Target: a band gap of 3.50 eV, within 0.20 eV. Candidates: 14 crystals that contain aluminium. I calculate them one by one with HSE06, in the unnamed plane-wave code. Structural relaxation was done separately, with PBEsol.

The mean atomic mass of each candidate is already known:

| candidate | structure | mean atomic mass (u) |
|---|---|---|
| Sc2AlN3 | Immm | 26.49 |
| AlP | wurtzite | 28.98 |
| ScAl2N3 | P6_3mc | 23.49 |
| SrHfAl2O6 | P4/mmm | 41.61 |
| GaAlAs2 | P3m1 | 61.64 |
| YScAl2O6 | I-42m | 28.38 |
| YAlN2 | P4/mmm | 35.98 |
| ScAlIn4As2N4 | P3m1 | 61.42 |
| AlGaBi2 | R3m | 128.67 |
| Y2AlGaN4 | R3m | 41.32 |
| AlCuC2O6 | R-3 | 21.05 |
| AlInBiP | R3m | 95.44 |
| Al6Te7 | P2_1/m | 81.16 |
| AlSb | Immm | 74.37 |

Among crystals that contain aluminium, a higher mean atomic mass has mostly gone with a smaller band gap in earlier results. This guides my choice.

I begin with Al6Te7 and get a band gap of 0.00 eV. Below target. The next choice is AlCuC2O6, with a lower mean atomic mass of 21.05 u, giving 3.42 eV. So this is the one, and I stop here.